The target was a volume per atom of 30.174 Å³, within 0.200 Å³, for GaInSb2 (P3m1), to be reached by choosing the share of In replaced by Al. The calculations were done with PET-OMAD-S in UPET. No runs were possible at settings other than 0, 33.3, 66.7 and 100 %.

The first calculation was done at 100 % and gave 28.823 Å³. Starting from an extreme setting gave a value that was too low. With every remaining setting on one side, 33.3 % was tried next, and the result was 30.568 Å³. The runs at 33.3 % and 100 % bracketed the target. A run at 66.7 %, between the two, gave 29.662 Å³. Since 33.3 % and 66.7 % are neighbouring settings and their results enclosed 30.174 Å³, no further runs were possible. Neither was within the tolerance. The closest value, 30.568 Å³, came from 33.3 %, and a straight line between the two results reached the target at about 48 %.